This entry follows a search through 15 crystals of three elements for a longitudinal speed of sound of 3.835 km/s, within 0.200 km/s. Each candidate is calculated in turn with PET-OMat-S, using UPET. From earlier calculations, the candidates have the following values of mean nearest-neighbour distance:

| candidate | mean nearest-neighbour distance (Å) |
|---|---|
| Mg3PbSe4 (Pm-3m) | 2.8748 |
| NaCo4Sb12 (Im-3) | 2.6059 |
| CuAg5Sn2 (Pmm2) | 2.9074 |
| Si3GeO8 (C2) | 1.6390 |
| Si7PbC8 (P3m1) | 1.9081 |
| Ta4CrC5 (R-3m) | 2.1921 |
| Si2SnC3 (P3m1) | 1.9273 |
| Ba3SrPb4 (Cm) | 3.4130 |
| Al2Se2S (Imm2) | 2.2991 |
| Mg2PtSn (P6_3/mmc) | 2.7240 |
| Cu3Ag3Sn2 (P2_1/m) | 2.6919 |
| InB4P5 (Cm) | 2.0299 |
| ZnSnN2 (P-4m2) | 2.0759 |
| Al3Sb2As (Cc) | 2.5608 |
| Fe8CN (Fm-3m) | 2.0350 |

Since earlier results for crystals of three elements show a larger mean nearest-neighbour distance mostly going with a lower longitudinal speed of sound, the search follows that pattern when choosing candidates. We start with Fe8CN, which gives 5.455 km/s. Since that is too high, we pick Al2Se2S, whose mean nearest-neighbour distance is larger at 2.2991 Å. Its result is 3.805 km/s. This crystal is the one we were after, and the search ends.